For Co4AsC2Cl (P-6m2), the pressure is to be found at which the density comes to 7.175 g/cm³ ± 0.010 g/cm³. Each setting is calculated with r2SCAN in GPAW 26.7.0. Calculations are available only at the following settings: 0, 2, 4 and 8 GPa.

Run 1 is made at 0 GPa. It gives 7.104 g/cm³.

Because pressure raises the density, a result that is too low tells us which side to search next. The protocol takes 2 GPa and obtains 7.177 g/cm³.

That is within the tolerance, and no further run is needed.